Determination of the strain along [0001] under uniaxial stress that sets the volume per atom of BeO (wurtzite)

This search looks for the strain along [0001] under uniaxial stress that gives BeO (wurtzite) a volume per atom of 6.733 Å³, allowing 0.008 Å³. All runs are done in VASP 6.6.1 with PBEsol. For this search, runs are limited to -3.6, -2.4, -1.2 and 0 %.

The first run, at 0 %, gives 6.889 Å³. The current value is too high. Since stretching a crystal usually gives it more volume, the next run moves to −1.2 %, which gives 6.833 Å³. Fitting a straight line to the last two results puts the target near −3.3 %. The run is made at −3.6 %, the nearest available setting, and gives 6.731 Å³. This is within the tolerance of the target, and the search stops after three runs.